# Finding the biaxial strain in the (100) plane that gives K2BaSnO4 (C2/m) a chosen minimum direct gap

The task here is to find the biaxial strain in the (100) plane that brings the minimum direct gap of K2BaSnO4 (C2/m) to 1.58 eV, with a tolerance of 0.01 eV. The answer comes from calculations with PBEsol using Quantum ESPRESSO. Calculations are available only at the following settings: 0, +1.2, +2.4 and +3.6 %.

Our starting point is +2.4 %, which gives 1.64 eV. The result is too high, but one run says nothing about the direction. A second run at +1.2 % gives 1.70 eV. If we draw a straight line through the last two results, it meets the target near +3.6 %. We run at +3.6 %, the closest setting available, and obtain 1.58 eV. With this, the target of 1.58 eV is met within the tolerance, and the search is complete.